For GaP (zinc blende), we searched for the strain along [110] under uniaxial stress that brings the uniaxial stress to 2.39 GPa, allowing a deviation of 0.30 GPa, using PBE+D3 as implemented in VASP. Runs are available at -2, -1, +1 and +2 % and at no other settings.

At +1 %, the starting point, the result is 1.31 GPa.

The value so far is too low. Since more stretching needs more tensile stress, the next run moved to +2 %, which gave 2.55 GPa.

This is within the tolerance of the target value, so the search ends here after two runs.

For exactly 2.39 GPa, interpolating between the runs gives a setting of about +1.87 %.